Runs with PBE+D3(BJ) in Quantum ESPRESSO are used to find a crystal with an ionisation energy of 5.90 eV, within 0.10 eV. There are 14 sheets that contain indium to choose from, and they are calculated one at a time.

The following table gives the mean nearest-neighbour distance of each candidate. The values come from earlier calculations.

```
candidate                           form  mean nearest-neighbour distance (Å)
InAgCl4                         2 layers                                 2.56
In2Cd2O5                        2 layers                                 2.24
In2SeS                      single layer                                 2.60
In2PBr                      single layer                                 2.67
In4Te2SeS                   single layer                                 2.67
GaInS2                          2 layers                                 2.44
InSb2S4Cl                       2 layers                                 2.55
InCuP2Se6                   single layer                                 2.31
InBiSe3                     single layer                                 2.77
In2S3                           3 layers                                 2.58
InClO                       single layer                                 2.28
GaInSeS    turned 180°, Se over a hollow                                 2.51
InS                  parallel, S over In                                 2.53
InTe             turned 180°, Te over In                                 2.82
```

The choice of candidates is guided by earlier results. For sheets that contain indium, those with a larger mean nearest-neighbour distance mostly have a lower ionisation energy. The search starts with GaInSeS. The result is 5.78 eV. This is below the target. The next crystal is GaInS2, whose mean nearest-neighbour distance of 2.44 Å is smaller. It gives 5.91 eV. The result matches the target of 5.90 eV within the tolerance. The search ends with this crystal.